**The biaxial strain in the (10-10) plane needed for a target Fermi velocity in CoCu (WC type)**

This search looks for the biaxial strain in the (10-10) plane at which the Fermi velocity of CoCu (WC type) hits 3.240 ×10⁵ m/s to within 0.005 ×10⁵ m/s, using PBE as implemented in Quantum ESPRESSO. Only -1.6, -0.8, 0, +0.8 and +1.6 % are available as settings for a run.

We start at -1.6 % and get 3.218 ×10⁵ m/s. Because the first run already used an extreme setting and its value was too low, the search can only move in one direction. We tried 0 % next, which gives 3.267 ×10⁵ m/s. A straight line through the last two runs reaches the target at about -0.88 %. The nearest setting we can use is -0.8 %, and it gives 3.240 ×10⁵ m/s. This is within the tolerance, and the search is complete after three runs.